## Finding the strain along [100] under uniaxial stress that gives AlGa4As5 (Imm2) a chosen volume per atom

For AlGa4As5 (Imm2), the volume per atom depends on the strain along [100] under uniaxial stress. The search seeks a volume per atom of 23.66 Å³, within 0.01 Å³. The calculations use SevenNet 0.13.0 with SevenNet-0. Calculations are available only at -2.25, -1.5, -0.75 and 0 %.

The first run, at 0 %, gives 23.73 Å³. So far the value was too high. The search moved to -0.75 % because stretching a crystal usually gives it more volume. This run gave 23.66 Å³. This is within the tolerance, and the search ended.